PBEsol+D3(BJ) calculations in SIESTA 5.4.2 are run one candidate at a time to find which of 12 crystals of space group I-4m2 has an effective hole mass of 0.20 mₑ, within 0.01 mₑ.

The table below lists the band gap of each candidate, taken from earlier calculations.

| candidate | band gap (eV) |
|---|---|
| ZnCd4Se5 | 0.77 |
| Al4GaAs3P2 | 1.39 |
| Al4GaSb2As3 | 0.73 |
| Al5As2P3 | 1.27 |
| AlGa2As2P | 1.45 |
| Cd4HgSe5 | 0.34 |
| MgCd4Se5 | 1.01 |
| Zn2HgTe2Se | 0.38 |
| Zn5SeS4 | 2.14 |
| Al3Sb2As | 0.99 |
| Mg5SeS4 | 3.01 |
| Mg2HgTe2Se | 1.01 |

For crystals of space group I-4m2, earlier results indicate that the effective hole mass is mostly larger where the band gap is larger, which informs the choice of candidate.

1. First, ZnCd4Se5 is calculated, giving 0.18 mₑ.
2. Since the result is too low, Al3Sb2As is chosen for its larger band gap (0.99 eV). It gives 0.19 mₑ.

Here the result falls within the tolerance, identifying this crystal as the one looked for.